Finding the biaxial strain in the (001) plane at which ZrHf2TaO8 (Pmm2) reached a chosen in-plane stress

For ZrHf2TaO8 (Pmm2), we looked for the biaxial strain in the (001) plane at which the in-plane stress was -4.5 GPa, give or take 0.6 GPa. We ran PBE in VASP at one setting after another. We restricted ourselves to -1, -0.5, +0.5 and +1 %, because no calculations could be carried out at any other setting.

The first run, at -0.5 %, gave -2.9 GPa.
At this point the value was too high. We knew that more stretching needs more tensile stress, so we chose -1 % as the next setting, on the side that this pointed to. It gave -5.8 GPa.
We had run out of settings to try. The two neighbouring settings -1 % and -0.5 % bracketed the target of -4.5 GPa, yet both missed the tolerance. Of the two, -1 % came closer, giving -5.8 GPa. A linear estimate between them put the target at roughly -0.78 %.